### Search over biaxial strain in the (11-20) plane for a wanted minimum direct gap of LuGaO3 (P6_3/mmc)

The question was which biaxial strain in the (11-20) plane gave LuGaO3 (P6_3/mmc) a minimum direct gap of 2.58 eV, within 0.01 eV. It was answered with calculations using PBE in SIESTA 5.4.2. Runs were possible only at the following settings: -2.4, -1.6, -0.8 and 0 %.

Starting at 0 %, the calculated value was 2.46 eV. The first run sat at one end of the range of settings and fell short of the target. With settings left on one side only, −1.6 % was chosen next. It gave 2.61 eV. The target lay between the results at −1.6 % and 0 %, so the next run was made at −0.8 %, between the two. It gave 2.54 eV. Between the neighbouring settings −1.6 % and −0.8 % the result crossed the target of 2.58 eV, but neither setting gave a value within the tolerance, so no setting was found. The closest was −1.6 % at 2.61 eV. On a straight line between the two results, the target was reached at about −1.26 %.